For MgSiN2 (Pna2_1), the goal is a mean nearest-neighbour distance of 1.8033 Å, with a tolerance of 0.0010 Å. The setting to vary is the biaxial strain in the (100) plane, and each run is a PBEsol calculation in VASP 6.6.1. The available runs cover -3, -2, -1 and 0 % and nothing in between.

The first run, at -2 %, gives 1.8106 Å.

So far the result is too high, and stretching a crystal usually moves its atoms apart. That points the search toward -3 %, where the value becomes 1.8028 Å.

This result falls inside the tolerance, and the search stops here.